Formation energy among crystals of space group P6_3/mmc

Among 10 crystals of space group P6_3/mmc, find one with a formation energy of −0.72 eV/atom to within 0.06 eV/atom. Each candidate needs its own PBEsol calculation in VASP 6.6.1.

Earlier calculations give the mean nearest-neighbour distance of each candidate. They are listed below.

| candidate | mean nearest-neighbour distance (Å) |
|---|---|
| SrGaSn | 2.92 |
| LaCuO2 | 1.95 |
| Zr2SN2 | 2.26 |
| NdAlAu | 2.83 |
| LaZnPt2 | 2.74 |
| Ru2Si | 2.47 |
| NiIrSi | 2.39 |
| Na3P | 2.87 |
| Ti3GaN2 | 2.18 |
| SrTl2 | 3.15 |

We use a rule from earlier results for crystals of space group P6_3/mmc. A larger mean nearest-neighbour distance usually comes with a higher formation energy. This guides the choice.

1. First up is SrTl2, with a result of −0.40 eV/atom.
2. This is above the target. Next comes SrGaSn, whose mean nearest-neighbour distance is smaller: 2.92 Å. It gives −0.59 eV/atom.
3. A straight line through the last two results puts the target at a mean nearest-neighbour distance of about 2.76 Å. Of the candidates left, LaZnPt2 comes nearest, at 2.74 Å, and it gave −0.91 eV/atom.
4. The result is below the target. We move to NdAlAu, with a larger mean nearest-neighbour distance of 2.83 Å. Its result is −0.68 eV/atom.

This crystal meets the target of −0.72 eV/atom. The search is complete.